**Selecting from crystals of space group I-42d by density**

Which of these 12 crystals of space group I-42d has a density of 2.88 g/cm³, within 0.09 g/cm³? We calculate the density with PET-OMAD-S+D3(BJ) in UPET, one candidate at a time. Here are the candidates together with their known mean atomic mass.

| candidate | mean atomic mass (u) |
|---|---|
| Zr2SiN4 | 38.08 |
| ZnSnP2 | 61.51 |
| MgCdTe2 | 97.98 |
| MgGeAs2 | 61.69 |
| ZnGeP2 | 49.99 |
| MgSiN2 | 20.10 |
| ZnGeAs2 | 71.96 |
| AlCuTe2 | 86.43 |
| ZnSiAs2 | 60.83 |
| LiBO2 | 12.44 |
| GaInP2 | 61.62 |
| MgGeN2 | 31.24 |

For crystals of space group I-42d, earlier results give a useful rule: the mean atomic mass and the density mostly rise together, so a higher mean atomic mass points to a higher density. We let this guide the search. We begin with ZnSiAs2, which gives 4.87 g/cm³. To bring the result down, we pick a crystal with a lower mean atomic mass, namely LiBO2 at 12.44 u. The calculation gives 2.94 g/cm³. That is within the tolerance, so this crystal is the one we wanted.